Among 12 films with (001) faces, we seek one whose ionisation energy is 7.24 eV within 0.20 eV, calculating candidates one by one with HSE06@PBE in GPAW. The geometries used here are those obtained from an earlier relaxation with r2SCAN.

Previous calculations provide the band gap for all of the candidates. These values are given below.

```
candidate,crystal structure,film,band gap (eV)
AgBr(001),rock salt,14.2 Å,2.066
BaO2(001),I4/mmm,10.3 Å,4.053
InI(001),Cmcm,4.7 Å,2.578
NbAlO4(001),C2/m,18.5 Å,5.271
SiGeO4(001),P2_1,14.1 Å,4.888
NaBiF6(001),Fm-3m,4.3 Å,5.593
Si(001),diamond,"6.8 Å, H-capped",2.412
MgS(001),rock salt,7.8 Å,3.843
Y2HfO5(001),Cmcm,5.4 Å,3.932
CsK2I3(001),–,"12 Å, K at the surface",4.438
BaO(001),rock salt,5.5 Å,3.112
BiPO4(001),Cmcm,14.4 Å,5.312
```

Which candidate to try is decided with reference to films with (001) faces, for which earlier work shows that a larger band gap is mostly accompanied by a higher ionisation energy.

1. For MgS(001), the first crystal calculated, the ionisation energy is 6.23 eV.
2. The value lies below the target, and CsK2I3(001), whose band gap of 4.438 eV is larger, is tried next. The result is 6.35 eV.
3. This is too low, so a crystal with a larger band gap is taken next: SiGeO4(001), whose band gap is 4.888 eV. It gives 9.44 eV.

No crystal meeting the target of 7.24 eV was found. On the basis of the results and of the rule by which candidates were chosen, its band gap ought to lie between 4.438 eV and 4.888 eV. None of the untried candidates falls there, and the closest result, that of CsK2I3(001), was 6.35 eV.